## Crystals of space group P3m1 with a given bulk modulus

For 10 crystals of space group P3m1, the question is which one has a bulk modulus of 58 GPa within 8 GPa. Runs use PET-MAD-S 1.6 with UPET 0.3.1, one crystal at a time.

Earlier calculations provide the volume per atom for all candidates, as shown here.

```
candidate   volume per atom (Å³)
Cd5Hg3SeS7                  26.1
HfNbCN                      11.4
Mg4TeSe2S                   27.1
SnPbSeS                     28.5
LaYCF                       18.1
GaInAs2                     25.7
InBAsP                      19.3
Mg6TeSe2S3                  25.5
HfMoC                       13.9
HfTi4NbC6                   10.8
```

Within crystals of space group P3m1, earlier data link a larger volume per atom with a lower bulk modulus in most cases. This guides the choice, and the rule is not applied beyond crystals of space group P3m1.

A first calculation for SnPbSeS yields 24 GPa.

This is too low, so a crystal with a smaller volume per atom is next: Cd5Hg3SeS7, with 26.1 Å³. It gives 57 GPa.

The search stops here, since this crystal meets the target. Total: two runs.